Search for a given density among crystals of space group Imma

Among 16 crystals of space group Imma, one with a density of 10.3 g/cm³, within 0.4 g/cm³, was sought. Candidates were calculated one after another with SevenNet-l3i5, using SevenNet 0.13.0. The following table gives the known mean atomic mass of each candidate.

\begin{tabular}{lr}
\hline
candidate & mean atomic mass (u) \\
\hline
ScAlO3 & 24 \\
BaPbO3 & 79 \\
Sn3PbSeS3 & 92 \\
NiPd & 83 \\
TaCoIr & 144 \\
ScAl2InN4 & 34 \\
ZrFeCo & 69 \\
MgZnSnO4 & 39 \\
ZrHf3N2 & 109 \\
VSbSe4 & 81 \\
LaGaO3 & 51 \\
YFeCo & 68 \\
WMoN & 98 \\
VO2 & 28 \\
LaAg2 & 118 \\
CoRh & 81 \\
\hline
\end{tabular}

Earlier results for crystals of space group Imma showed that those with a higher mean atomic mass mostly had a higher density, and this guided the choice of candidates.

For the first candidate, YFeCo, the result was 7.0 g/cm³. To raise the value, WMoN was calculated next, its mean atomic mass being 98 u and thus higher. The result was 13.3 g/cm³. Taking a linear estimate through the two latest results, the target corresponded to a mean atomic mass of about 84 u. NiPd came nearest with 83 u and gave 10.2 g/cm³. This was the crystal sought, and the search ended after three runs.